The question is at which biaxial strain in the (001) plane the in-plane stress of TaNbP2 (Imm2) equals 6.10 GPa, to within 0.60 GPa. It is answered by PBEsol calculations carried out in GPAW. Runs are available only at the following settings: -1.6, -0.8, +0.8 and +1.6 %.

The initial calculation at -1.6 % yields -6.46 GPa.

As more stretching needs more tensile stress, a value that is too low indicates on which side to continue. The next run uses -0.8 % and yields -3.37 GPa.

Assuming a linear dependence between the last two runs gives +1.65 %. The closest setting available, +1.6 %, yields 5.93 GPa.

The search is terminated: the tolerance is satisfied after three runs.

The following table lists the runs above in the order in which they were made.

| strain (%) | in-plane stress (GPa) |
|---|---|
| -1.6 | -6.46 |
| -0.8 | -3.37 |
| 1.6 | 5.93 |